Goal: a density of 5.750 g/cm³ for Zn2TeS (P3m1), within 0.100 g/cm³, by choice of share of Zn replaced by Hg. The runs are done with PBEsol in SIESTA. Only the settings 0, 25, 50, 75 and 100 % are available for runs.

A first run at 75 % returns 7.158 g/cm³. The result exceeds the target. A second run at 100 % is needed to see the trend, and it yields 7.723 g/cm³.

That step went in the wrong direction. A run at 50 %, on the opposite side, yields 6.519 g/cm³. A straight line through the last two points hits the target at about 18 %. At 25 %, the closest available, we obtain 5.809 g/cm³. This falls within the tolerance. The search is complete after four runs.